**Picking one of the crystals of four elements by its density**

The question here is which of 13 crystals of four elements has a density of 3.897 g/cm³, within 0.200 g/cm³. The density is calculated with PET-OMat-S in UPET 0.3.1, one candidate at a time.

Below, each candidate is listed with its mean atomic mass, which was known beforehand.

```
candidate            mean atomic mass (u)
Nb4Co4NiRu (P4/mmm)                  76.7
TiVCN (R3m)                          31.2
Al2GaCo2Pt (Cmmm)                    72.8
Sc2CoSiAs4 (P-6m2)                   59.6
LaTiFe4Si4 (C2/m)                    52.2
Sc2Al2In3N7 (R3m)                    41.9
Pd4Ge2SnPb (P2_1)                   112.1
Zn2Fe3RuGe2 (I4mm)                   68.1
Mg2ZnTe2S (P3m1)                     66.9
Sc5ZrGaTe2 (Amm2)                    71.2
MgCdC2O6 (R-3)                       25.7
Sr4LiGaAs4 (Cm)                      72.7
Sc2AlGaN4 (C2/m)                     30.3
```

Earlier results for crystals of four elements show that those with a higher mean atomic mass mostly have a higher density, so I used that to guide the choice.

First came Pd4Ge2SnPb. Its density came out at 9.929 g/cm³.

That is too high, so the next candidate has a lower mean atomic mass: LaTiFe4Si4, with 52.2 u. It gave 5.952 g/cm³.

The result lies above the target. The next candidate was TiVCN, with a lower mean atomic mass of 31.2 u, and it gave 5.514 g/cm³.

Since the result is above the target, I moved to a lower mean atomic mass and took MgCdC2O6 (25.7 u), which gave 3.956 g/cm³.

With 3.956 g/cm³, MgCdC2O6 meets the target of 3.897 g/cm³. In all, this took four runs.